**Finding the biaxial strain in the (001) plane that gives LiInIr4O8 (F-43m) the wanted strain normal to the plane**

For LiInIr4O8 (F-43m), I'm looking for the biaxial strain in the (001) plane that gives a strain normal to the plane of −2.7 % ± 0.3 %, using PBE in SIESTA 5.4.2. The runs are limited to the following settings: -2, -1, +1 and +2 %.

First run at +1 %: −1.3 %. The value so far is too high. Since a crystal that is stretched in a plane usually gets thinner across it, the next run goes to +2 %, which gives −2.6 %. Close enough to the target of −2.7 %. Done after two runs.